Exercise: the lattice parameter a of InFe3Ir4 (Pmmm) as a function of the share of Ir replaced by Co

Suppose we need InFe3Ir4 (Pmmm) with a lattice parameter a of 2.903 Å, within 0.007 Å. Which share of Ir replaced by Co achieves this? Calculations with PBEsol in the unnamed plane-wave code will tell. Calculations are available only at the following settings: 0, 25, 50, 75 and 100 %.

The first run, at 50 %, gives 2.977 Å. Because the result is too high and one run gives no direction, we add a run at 75 %, which yields 2.924 Å. The last step helped but did not go far enough. At 100 % the result is 2.906 Å. That value lies close enough to the target of 2.903 Å, and the search stops after three runs.